# Finding a target ionisation energy among films that contain cadmium

Which of 13 films that contain cadmium has an ionisation energy of 5.4 eV, within 0.1 eV? This is answered by calculating the ionisation energy of one candidate at a time, with PBE in VASP 6.6.1.

The following table collects the band gap of the candidates, as found in earlier calculations.

```
candidate           crystal structure                    film  band gap (eV)
Cd2Si2SbAs3(11-20)                  –  8 Å, Sb at the surface           0.25
Zn2CdS3(100)                    I-4m2                   3.9 Å           2.36
CdSnBiP(11-20)                    R3m                   8.9 Å           0.48
Cd4Te3Se(11-20)                   R3m                   6.9 Å           1.41
Cd2TeS(11-20)                     R3m                   8.9 Å           1.39
CdF2(111)                    fluorite                  15.9 Å           2.98
CdS(110)                  zinc blende                  14.6 Å           1.44
Cd2P3Cl(001)                     C2/c                   3.8 Å           1.61
Cd2As2O7(110)                    C2/m                   5.6 Å           1.95
Cd3TeSe2(11-20)                  P3m1                   4.5 Å           1.89
MgZnCd2S2O2(110)                 Amm2                   5.2 Å           1.30
MgCdTe2(11-20)                    R3m                   4.6 Å           2.35
Zn4CdSe5(100)                   I-4m2                   4.1 Å           2.11
```

The choice of candidates is guided by earlier results for films that contain cadmium. In these, a larger band gap has mostly come with a higher ionisation energy. The first candidate is CdSnBiP(11-20), and its ionisation energy comes out as 4.7 eV. That is below the target. The next candidate therefore has a larger band gap: MgZnCd2S2O2(110), at 1.30 eV, which gives 5.4 eV. This is the crystal that was looked for, found after two runs.